Using HSE06@PBE in GPAW, the electron affinity of MoTe2 (P6_3/mmc) is calculated at several values of the number of layers until it comes to 3.67 eV, within 0.02 eV. Structural relaxation was done first, with rev-vdW-DF2, and the calculations here were run on the resulting structures. Possible runs are restricted to the settings 1, 2, 3 and 4 layers.

We start at 3 layers and obtain 3.62 eV. Too low. One run alone does not tell which way to move, so a second run follows at 1 layer, giving 3.30 eV.

Since the last step went the wrong way, we try 4 layers instead and obtain 3.66 eV. With this, the target 3.67 eV is met within the tolerance. The search is complete.